Which of 11 silver-doped crystals has a substitution energy of 0.96 eV, within 0.20 eV? We calculate the substitution energy one candidate at a time with r2SCAN in the unnamed plane-wave code. The table lists the distance to the site's neighbours of each candidate from earlier calculations.

```
candidate      crystal structure                      defect  mean distance to neighbours (Å)
CdCu2SnTe2Se2               Fmm2  Ag-doped, cell of 32 atoms                             2.70
Al2O3                       R-3c  Ag-doped, cell of 70 atoms                             2.10
In2S3                       R-3c  Ag-doped, cell of 40 atoms                             2.61
AlCuPt2                   P4/mmm  Ag-doped, cell of 32 atoms                             2.76
CuBC4N4                    P-43m  Ag-doped, cell of 40 atoms                             2.22
Cu3Ge                   P6_3/mmc  Ag-doped, cell of 24 atoms                             2.68
Zn5CdO6                     P3m1  Ag-doped, cell of 48 atoms                             2.22
HfNi2Si2                  I4/mmm  Ag-doped, cell of 25 atoms                             2.40
RuB2                        Pmmn  Ag-doped, cell of 48 atoms                             2.28
AlPt                       P2_13  Ag-doped, cell of 32 atoms                             2.69
CaAl8Au4Si                  P4mm  Ag-doped, cell of 28 atoms                             2.60
```

Earlier results show a trend for silver-doped crystals. A larger distance to the site's neighbours usually comes with a lower substitution energy. We choose candidates with this in mind.

We start with Ag-doped AlPt, which gives 1.78 eV. This is too high, so we pick a crystal with a larger distance to the site's neighbours: Ag-doped AlCuPt2, at 2.76 Å. It gives 0.91 eV. This is the crystal we wanted. We stop here.